# Target band gap: a search among crystals of four elements

Which of these 10 crystals of four elements has a band gap of 3.07 eV, to within 0.10 eV? We find out by calculating candidates one after another with PBEsol in GPAW 26.7.0. The crystal structures had been relaxed beforehand with PBE.

The table gives the mean atomic mass of each candidate, which is known in advance.

| candidate | structure | mean atomic mass (u) |
|---|---|---|
| ZnHg2Te2S | P3m1 | 125.64 |
| CaZnCd2O4 | Cm | 49.28 |
| CdPb3Te3S | Pmm2 | 143.61 |
| FeCo2Ni4Pt | P4mm | 75.45 |
| La2YAlO6 | P4/mmm | 48.97 |
| HfIrRu2O8 | Pmmm | 58.40 |
| ZrCdB2O6 | R-3 | 32.12 |
| MgCd3Se2S2 | Cmm2 | 72.95 |
| LaLuAl2O6 | P-3m1 | 46.38 |
| LuGa2InO6 | R3 | 52.52 |

For crystals of four elements, earlier results point to a trend: as the mean atomic mass goes up, the band gap mostly goes down. So a higher mean atomic mass suggests a smaller band gap, and we pick accordingly.

First up is HfIrRu2O8, with a band gap of 0.00 eV. Since the value is too low, we try ZrCdB2O6, which has a lower mean atomic mass of 32.12 u. Result: 3.65 eV. A linear estimate from the last two points lands at about 36.30 u for mean atomic mass. The closest remaining candidate is LaLuAl2O6 (46.38 u), which gives 3.11 eV. The search ends here after three runs: LaLuAl2O6 gives 3.11 eV, within tolerance of the target of 3.07 eV.